The biaxial strain in the plane normal to [001] at which Ir (fcc) reaches a desired volume per atom

This search asks which biaxial strain in the plane normal to [001] gives Ir (fcc) a volume per atom of 13.64 Å³, to within 0.03 Å³. Each step is a PBEsol calculation in the unnamed plane-wave code. Only the settings -3, -2.5, 0 and +3 % are available for calculation.

Starting at 0 %, we get 14.06 Å³. The current value is too high. It is known that stretching a crystal usually gives it more volume, so the search shifts to −3 % and finds 13.56 Å³. A straight line through the last two runs reaches the target at about −2.52 %. The nearest available setting is −2.5 %, and it gives 13.64 Å³. This one is within the tolerance, and the search finishes.